The question is at which biaxial strain in the (001) plane the mean nearest-neighbour distance of Si7C (Amm2) reaches 2.143 Å, within 0.001 Å. We answer it with PBE calculations in VASP. Any run has to use one of -3.6, -2.4, -1.2 and 0 %. Settings in between are not available.

The first calculation is at −3.6 %, and it gives 2.124 Å. So far the result is too low. The physics helps here: stretching a crystal usually moves its atoms apart. Following that, we run −1.2 % and obtain 2.143 Å. −1.2 % gives 2.143 Å, which is within range of 2.143 Å. We are done after two runs.